We wish to determine the thickness of a film with (010) faces for which Ta2NbCN2 (Amm2) has a density of states near the Fermi level of 0.51 states/eV per atom, allowing a tolerance of 0.03 states/eV per atom. Each trial is a calculation with PBE, carried out in VASP 6.6.1. The admissible settings for a run are 4.6, 9.2, 13.8 and 18.5 Å. No other values can be treated.

At 18.5 Å, the initial run gives 0.38 states/eV per atom.

The first run was placed at one end of the range of settings, and its result came out too low. Only settings on one side are left to try, so the search moves to 9.2 Å, which gives 0.49 states/eV per atom.

The result therefore meets the target within the tolerance. In total, two runs were needed.